At which biaxial strain in its plane does the band gap of SnSe2 (single layer) reach 0.726 eV, within 0.008 eV? We answer this with PBE calculations in VASP. We can run the calculation only at -1.5, 0, +1.5 and +3 %.

The search opens with a run at 0 %. It yields 0.784 eV. The value exceeds the target, and one point alone gives no direction. We therefore run at −1.5 % and find 0.723 eV. The result is close enough to the target of 0.726 eV, so no further run is needed. The runs, interpolated, give 0.726 eV exactly at about −1.43 %.